Setting the density of Al2Ga2SbAs3 (Cm) by varying the biaxial strain in the (010) plane

We determine the biaxial strain in the (010) plane at which Al2Ga2SbAs3 (Cm) has a density of 4.46 g/cm³. The tolerance is 0.01 g/cm³. Calculations use PBE as implemented in VASP. Calculations are available only at 0, +0.75, +1.5 and +2.25 %.

At +2.25 %, the first calculation yields 4.31 g/cm³. The result to date is too low. The next step follows from the fact that stretching a crystal usually lowers its density. Setting +1.5 % gives 4.36 g/cm³. A linear estimate from the last two runs points to about 0.00 %. We run the closest available setting, 0 %. This yields 4.46 g/cm³. With this result inside the tolerance, the search stops.

All runs are listed below in the order in which they were made.

| strain (%) | density (g/cm³) |
|---|---|
| 2.25 | 4.31 |
| 1.5 | 4.36 |
| 0 | 4.46 |